## Tuning the volume per atom of NiSbTe4 (P2/m) through the biaxial strain in the (010) plane

At which biaxial strain in the (010) plane does the volume per atom of NiSbTe4 (P2/m) come to 26.49 Å³, within 0.05 Å³? Calculations with LDA in CP2K 2026.2 answer this. No values are stored for settings other than -1.6, -0.8, 0, +0.8 and +1.6 %.

A first calculation at -0.8 % yields 25.72 Å³.
The value so far is too low. Since stretching a crystal usually gives it more volume, the next run uses 0 %, which gives 25.97 Å³.
The last two runs, joined by a straight line, point to about +1.66 %. The nearest setting available is +1.6 %, and it gives 26.51 Å³.
Since this lies within the tolerance of the target, no further runs are needed.

Below is a record of each run described so far, listed in the order in which it was carried out.

| strain (%) | volume per atom (Å³) |
|---|---|
| -0.8 | 25.72 |
| 0 | 25.97 |
| 1.6 | 26.51 |